Finding the pressure that gives HfTiN2 (Pmmn) a chosen lattice parameter b

At which pressure does the lattice parameter b of HfTiN2 (Pmmn) reach 5.283 Å, within 0.001 Å? Calculations with PBE in VASP 6.6.1 answer this. The possible settings are 0, 1.5, 3 and 4.5 GPa. Values between them were not calculated.

A first calculation at 0 GPa yields 5.303 Å.

The result so far was too high. Since pressure usually shortens the lattice parameters, the next run used 3 GPa. It gave 5.283 Å. The result lies within the tolerance. No further runs were needed.